The question is which of 10 crystals that contain aluminium has a minimum direct gap of 1.6 eV, within 0.1 eV. We calculate the minimum direct gap for one candidate at a time, with TPSS in VASP. We took the crystal structures from an earlier relaxation with PBEsol.

We already know the mean atomic mass of all candidates, as listed here.

```
candidate	structure	mean atomic mass (u)
Al2BSbAs2	Imm2	56.1
AlGa2InAs4	I-42m	72.6
SrTiAl2O6	P4/mmm	28.5
Al2InSb2As	I-4m2	81.2
AlIn3Sb4	R3m	107.3
GaAlAs2	Cm	61.6
Ba2TaAlO6	Fm-3m	57.9
AlInAsP	Pmn2_1	61.9
Al3AsP2	Imm2	36.3
LaScAl2O6	Fm-3m	33.4
```

Earlier results for crystals that contain aluminium show that those with a higher mean atomic mass mostly have a smaller minimum direct gap. This guides the choice of the next candidate. The first calculation, for Al2InSb2As, gives 0.5 eV. Since we are below the target, we move to a lower mean atomic mass. Al2BSbAs2, at 56.1 u, gives 1.4 eV. Too low. The next candidate should have a lower mean atomic mass, so we take Al3AsP2, whose mean atomic mass is 36.3 u. Result: 1.6 eV. Hence this crystal is the one we set out to find, and the search ends.